## Determination of the biaxial strain in the (001) plane that sets the band gap of AlAg2BS4 (I-4)

Question: at which biaxial strain in the (001) plane does the band gap of AlAg2BS4 (I-4) reach 1.994 eV, within 0.004 eV? Calculations with PBEsol in ABINIT 10.8.3 are used to answer it. The settings at which a run can be performed are -1.5, -0.75, 0, +0.75 and +1.5 %, and no intermediate values are available.

The first run, at -0.75 %, gives 2.018 eV. Too high. A second run at -1.5 % is needed to see which way the value moves. It gives 2.040 eV. The last two runs define a straight line that meets the target at about +0.07 %. At 0 %, the nearest setting available, the result is 1.996 eV. Result 1.996 eV at 0 % satisfies the target. The search ends after three runs.